The pressure that gives SiC (P6_3mc) a chosen density

This entry finds the pressure at which the density of SiC (P6_3mc) reaches 3.37 g/cm³, within 0.01 g/cm³. Calculations with PBE+D4 in CP2K 2026.2 supply each value. Only the settings 0, 3, 6 and 9 GPa are available for this search.

A first run at 6 GPa returns 3.33 g/cm³. So far the result is too low, and pressure raises the density. The next run therefore uses 9 GPa and yields 3.37 g/cm³. The value falls within the tolerance of the target, which ends the search.